This entry searches for the biaxial strain in the (010) plane at which the density of MnCo4W3P4 (Pm) is 11.621 g/cm³, allowing 0.020 g/cm³. PBEsol calculations in Quantum ESPRESSO supply the values. Runs are possible only at the following settings: -1.6, -0.8, 0, +0.8 and +1.6 %.

At +0.8 % the result is 11.439 g/cm³.

The value so far is too low. Since stretching a crystal usually lowers its density, the next run moves to -0.8 %, which gives 11.589 g/cm³.

The value changed the right way but not enough, so I go on to -1.6 %, which gives 11.679 g/cm³.

The available settings do not allow a result within the tolerance of the target. The two neighbours -1.6 % and -0.8 % bracket the target of 11.621 g/cm³, but both miss it. The better of them is -0.8 %, with 11.589 g/cm³. Drawing a straight line between their results, the target is reached at about -1.08 %.